The task is to find, among 14 single layers, one with a work function of 8.536 eV ± 0.050 eV. The candidates are calculated one after another with PBE+D3(BJ) in VASP. Earlier calculations give the following values of mean nearest-neighbour distance for the candidates.

```
candidate  mean nearest-neighbour distance (Å)
HfNbSe4                                 2.6237
VSe2                                    2.4771
NbCrS4                                  2.3438
ZrMo2S6                                 2.4266
Ta2PdS6                                 2.4054
YCl                                     2.7661
HfVS4                                   2.4181
ZrSnSe4                                 2.7029
TiBr3                                   2.5444
NbMoS4                                  2.4213
WMoTe2S2                                2.5312
MoSnS4                                  2.4511
AgSiF6                                  1.7635
NbWS4                                   2.4222
```

For single layers, earlier results suggest that a larger mean nearest-neighbour distance usually comes with a smaller work function, so the choice follows that trend.

For MoSnS4, chosen first, the result is 5.850 eV.

The value is too low. Moving to a smaller mean nearest-neighbour distance, we calculate AgSiF6, whose mean nearest-neighbour distance is 1.7635 Å, and obtain 8.559 eV.

This crystal is the one sought, and the search ends.